Matching a desired change in volume per atom within indium-doped crystals that contain carbon

From a pool of 10 indium-doped crystals that contain carbon, one candidate at a time is calculated with PET-OMAD-S in UPET 0.3.1, with the goal of finding a change in volume per atom of 2.208 % to within 0.100 %.

The distance to the site's neighbours of each candidate, known from earlier calculations, is listed below.

\begin{tabular}{lrrr}
\hline
candidate & crystal structure & defect & mean distance to neighbours (Å) \\
\hline
Si5GeC4 & I-4 & In-doped, cell of 40 atoms & 2.2124 \\
Si9Ge2C & P3m1 & In-doped, cell of 36 atoms & 2.4938 \\
TiNbAlC & P-6m2 & In-doped, +0.5\% biaxial strain in the (0001) plane, cell of 32 atoms & 2.9832 \\
Si6GeC5 & Pmm2 & In-doped, cell of 48 atoms & 2.1824 \\
Si4GeC5 & I-4 & In-doped, cell of 40 atoms & 2.1573 \\
Ta2GaC & P6\_3/mmc & In-doped, cell of 32 atoms & 2.9886 \\
MoSiC2 & R3m & In-doped, cell of 28 atoms & 2.1789 \\
Ge6SnC & P3m1 & In-doped, cell of 32 atoms & 2.3518 \\
HfC & zinc blende & In-doped, cell of 32 atoms & 2.2766 \\
GeSn2C & P-4m2 & In-doped, cell of 32 atoms & 2.4428 \\
\hline
\end{tabular}

The choice of candidates is guided by the observation, from earlier results for indium-doped crystals that contain carbon, that a larger distance to the site's neighbours tends to coincide with a smaller change in volume per atom.

We begin with In-doped Ge6SnC, for which the change in volume per atom is -0.030 %.

The result is below the target, so In-doped MoSiC2, with a smaller distance to the site's neighbours of 2.1789 Å, is calculated next and gives 3.582 %.

Joining the two most recent results with a straight line indicates a distance to the site's neighbours of roughly 2.2447 Å. In-doped HfC, at 2.2766 Å, is the closest remaining choice and returns 0.432 %.

A straight line through the last two results places the target at a distance to the site's neighbours of about 2.2215 Å. Of the remaining candidates, In-doped Si5GeC4 (2.2124 Å) comes closest and gives 2.355 %.

On the basis of the results obtained and the rule guiding the search, the sought crystal is expected to have a distance to the site's neighbours between 2.2124 Å and 2.2766 Å. None of the remaining untested candidates falls within this interval, and the search therefore ends without a match after four runs. The closest result was obtained for In-doped Si5GeC4, at 2.355 %.